### The biaxial strain in the (001) plane at which Ta5Nb5Si6 (I-4) attains a specified mean nearest-neighbour distance

At which biaxial strain in the (001) plane does the mean nearest-neighbour distance of Ta5Nb5Si6 (I-4) reach 2.5840 Å, within 0.0010 Å? This is determined here through MACE-MPA-0 calculations in MACE 0.3.16. The runs were restricted to 0, +0.8, +1.6 and +2.4 %, and no other settings can be evaluated.

The first run, at +2.4 %, gives 2.5940 Å. At this stage the result is too high. It is known that stretching a crystal usually moves its atoms apart. The search therefore moves to +1.6 %, where the value is 2.5839 Å.

The target is thereby reached within the tolerance, which ends the search after a total of two runs. An interpolation between the runs places the exact value of 2.5840 Å at approximately +1.608 %.